### Selecting a crystal by density among crystals of three elements

Target: a density of 4.86 g/cm³ within 0.20 g/cm³. Candidates: 14 crystals of three elements. Calculations: PBEsol, ABINIT, one at a time.

Known in advance, the mean atomic mass of every candidate:

| candidate | structure | mean atomic mass (u) |
|---|---|---|
| LiSbS2 | P4/mmm | 48 |
| KNbO3 | cubic perovskite | 36 |
| In4Sb3N | P-43m | 105 |
| ZnPbSe2 | P3m1 | 108 |
| HfSi2O6 | C2 | 37 |
| GeSnS2 | Cm | 64 |
| GaInO3 | P6_3/mmc | 47 |
| Al6SbP5 | P3m1 | 37 |
| SiGeS4 | I-4 | 38 |
| ScGaP2 | R-3m | 44 |
| HfTaN2 | P-6m2 | 97 |
| GaNi5As | P4/mmm | 63 |
| TaNbO5 | Pm | 51 |
| SiGe2Sn3 | P3m1 | 88 |

The choice is guided by earlier results for crystals of three elements, in which those with a higher mean atomic mass mostly also have a higher density. Run 1, GaNi5As: 8.81 g/cm³. Above the target, so the choice moves to a lower mean atomic mass. KNbO3 (36 u) gives 4.72 g/cm³. This crystal is the one sought, and the search ends.